The question considered is which biaxial strain in the (0001) plane brings the in-plane stress of Ca5As3H (P6_3/mcm) to 2.207 GPa, with a tolerance of 0.300 GPa. It is answered by PBEsol calculations in VASP. Results exist for the settings -2, -1, +1 and +2 % only. Intermediate settings were not computed.

The first run, at -1 %, gives -1.518 GPa. As more stretching needs more tensile stress, and the value obtained so far was too low, the search continued with +1 %. The result was 1.407 GPa.

From the last two points, a linear estimate puts the target at roughly +1.5 %. The nearest setting is +2 %, where the result is 2.703 GPa. Between the adjacent settings +1 % and +2 % the result passes 2.207 GPa, but neither setting gives a value within the tolerance. The best available is +2 %, which gives 2.703 GPa. Interpolating linearly between the two suggests that the target would be reached near +1.6 %.